The question here is which of 11 crystals that contain nickel has an effective hole mass of 1.58 mₑ, to within 0.07 mₑ. I calculated the effective hole mass of the candidates one after another with PBEsol, using the unnamed plane-wave code.

Table 1 lists the band gap of each candidate, taken from earlier calculations.

```
candidate,band gap (eV)
MgNiO3 (R-3),1.1
Zr2Hf4Ni3Pt3Ge6 (Pmm2),0.4
TiNi4SiO8 (F-43m),0.8
TiZnNi3SiO8 (R3m),0.8
Ti4Ni3PtGe4 (P-43m),0.3
Zr4Hf2Ni3Pt3Ge6 (P-4m2),0.5
In2NiF4 (I4/mmm),0.4
LaNiBi (half-Heusler),0.4
YNiSb (half-Heusler),0.3
TiNiSi (half-Heusler),0.8
ZrTi3Ni4Ge4 (P-43m),0.7
```

The choice of candidates was guided by earlier results for crystals that contain nickel, in which a larger band gap was mostly accompanied by a larger effective hole mass.

My first calculation was for Ti4Ni3PtGe4, giving 0.78 mₑ.

This is too low, so I turned to a crystal with a larger band gap: Zr2Hf4Ni3Pt3Ge6, whose band gap is 0.4 eV. It gave 0.50 mₑ.

For Zr2Hf4Ni3Pt3Ge6 the value moved away from the target rather than toward it. The band gap therefore does not account for everything, but I kept using it as a guide. Since the result is below the target, the next candidate was ZrTi3Ni4Ge4, with a larger band gap of 0.7 eV. This gave 0.81 mₑ.

That is too low. Moving to a larger band gap, I calculated TiNi4SiO8, whose band gap is 0.8 eV, and found 1.61 mₑ.

This agrees with 1.58 mₑ within the tolerance, so no further candidates needed to be examined.